**Selecting one of the crystals that contain silicon by its maximum zone-centre phonon frequency without LO shift**

The maximum zone-centre phonon frequency without LO shift is to be calculated with PBEsol in the unnamed code, one crystal at a time, until one of 9 crystals that contain silicon is found with a value of 358.35 cm⁻¹, within 30.00 cm⁻¹. Known values of the mean atomic mass for the candidates are as follows.

```
candidate   structure  mean atomic mass (u)
ZrHfTa2Si2       Fmm2                   115
SiO2           Pna2_1                    20
Co3Ni2Si10       C2/m                    38
Ba2SiO4        I4/mmm                    52
YScSi2O7           C2                    27
WSiGe          P3_212                    95
TaSi        rock salt                   105
Ti3Nb3Si4        Amm2                    53
ZnSiPb       P6_3/mmc                   100
```

A guide for the search comes from earlier results for crystals that contain silicon. Within this group, a higher mean atomic mass mostly goes with a lower maximum zone-centre phonon frequency without LO shift.

Candidate 1 is Ti3Nb3Si4, giving 476.23 cm⁻¹.

Since the value is too high, the next crystal should have a higher mean atomic mass. The choice is WSiGe, at 95 u, and it yields 359.40 cm⁻¹.

The result matches the target of 358.35 cm⁻¹ within the tolerance, and this crystal is the one sought. The search ends after two runs.